The question addressed here is at which share of Ga replaced by Sc the band gap of Ga3PO7 (R3m) reaches 3.674 eV, within 0.050 eV, and it is answered by LDA calculations in Quantum ESPRESSO. Calculations are available only at 0, 33.3, 66.7 and 100 %, so the answer can be given only in terms of these settings.

The first run, at 100 %, gives 4.714 eV. The opening run used a setting at the limit of the range, and its value turned out to be too high. This left only one side of the range open, so the search moved on to 66.7 %, where the value was 4.567 eV. The change went the right way without going far enough, so a run further along, at 33.3 %, follows. It gives 4.072 eV. A linear estimate from the two latest runs gives about 6 % for the target, and the nearest available setting, 0 %, produces 3.645 eV. This falls within the tolerance around the target of 3.674 eV, so the search closes after four runs.

The runs described above are collected in the table below, in the order in which they were carried out.

<table>
<tr><th>share replaced (%)</th><th>band gap (eV)</th></tr>
<tr><td>100</td><td>4.714</td></tr>
<tr><td>66.7</td><td>4.567</td></tr>
<tr><td>33.3</td><td>4.072</td></tr>
<tr><td>0</td><td>3.645</td></tr>
</table>